Among 11 crystals of space group P-3m1 that contain oxygen, one is sought whose band gap equals 4.274 eV within 0.100 eV. The candidates are calculated one after the other with r2SCAN in VASP.

Earlier calculations give the following values of formation energy for the candidates.

```
candidate   formation energy (eV/atom)
Gd2O3                           −3.739
MgZn2O3                         −2.052
AlGaAg2O4                       −1.833
La2O3                           −3.759
GaTlAg2O4                       −0.929
YScAl2O6                        −3.576
Zr3SnPb2O9                      −2.650
Ba2Ti3PbO9                      −3.154
Hf3SnPb2O9                      −2.764
Ti3SnPb2O9                      −2.507
Ba3Ta2NiO9                      −3.088
```

The choice is guided by earlier results for crystals of space group P-3m1 that contain oxygen: where the formation energy is higher, the band gap mostly takes a smaller value. Starting with Hf3SnPb2O9, the calculated band gap is 2.594 eV. As the value falls short of the target, the next candidate should have a lower formation energy. This is La2O3, at −3.759 eV/atom, which gives 4.242 eV. This crystal is therefore the one sought, and the search ends.